One of 10 crystals that contain germanium is to be identified whose Young's modulus comes to 264.34 GPa, within 4.00 GPa. The candidates are calculated in turn with MACE-MPA-0 in MACE 0.3.16.

Values of the volume per atom are available for every candidate from prior calculations. They are given in the table.

| candidate | structure | volume per atom (Å³) |
|---|---|---|
| LaGeNO2 | Pmma | 11.965 |
| Ca2GeO4 | P2_1/c | 14.923 |
| Ba3Al3SiGe2 | R32 | 28.102 |
| CoPt3Si2Ge2 | Pm | 15.071 |
| SiGe | NiAs type | 18.379 |
| GeSe2 | I-42d | 28.803 |
| HfGeN2O | Cc | 17.125 |
| Si3Ge3Sn2 | Pm | 25.041 |
| MgZnGeO4 | I2_12_12_1 | 12.628 |
| Co2PdPtSiGe3 | Pm | 14.507 |

The selection relies on a trend found earlier for crystals that contain germanium: a larger volume per atom mostly accompanies a lower Young's modulus.

The search begins with SiGe. Its Young's modulus is 59.00 GPa. Too low a result calls for a smaller volume per atom. The candidate LaGeNO2, at 11.965 Å³, gives 261.62 GPa. The crystal sought has thereby been found, after two runs in total.